A mean nearest-neighbour distance of 2.3018 Å, within 0.0300 Å, is sought among 13 crystals of space group P-6m2. For this purpose, the candidates are calculated individually with Quantum ESPRESSO at the PBE level.

The table below summarizes the mean atomic mass of each candidate, which does not need to be calculated.

```
candidate  mean atomic mass (u)
PdIr                        149
CaZnO2                       34
Sc2BeP2S                     32
AlGaIn2O6                    42
ZnSnN2                       53
Nb2VCN2                      46
Rh6WMo                      112
Cu6AgPt                      86
MgZnO2                       30
Co7Si4                       48
Co4GeBi                      86
La2ZrS2N2                    66
NbAg2AuO4                    71
```

The choice of the next candidate was guided by earlier results for crystals of space group P-6m2, according to which the mean nearest-neighbour distance mostly rises with the mean atomic mass.

Starting with La2ZrS2N2, a value of 2.5160 Å is obtained. As the value exceeds the target, a candidate with a lower mean atomic mass is chosen, namely Sc2BeP2S (32 u), which yields 2.3146 Å. This crystal is thus the one sought, and no further candidates were calculated. In total, two runs were made.